This section determines the pressure for which the lattice parameter b of Sr2ZrTiO6 (Pmm2) is 7.9740 Å within 0.0050 Å. All runs use r2SCAN in VASP 6.6.1. Runs are available at 0, 2, 4, 6 and 8 GPa and at no intermediate or further settings.

A first run at 6 GPa results in 7.9261 Å. It is known that pressure usually shortens the lattice parameters. With the current value too low, this points to 4 GPa as the next setting. The run gave 7.9495 Å.

A straight line through the last two runs reaches the target at about 1.9 GPa. The nearest available setting is 2 GPa, which gives 7.9741 Å. This meets the target: at 2 GPa, the value is 7.9741 Å.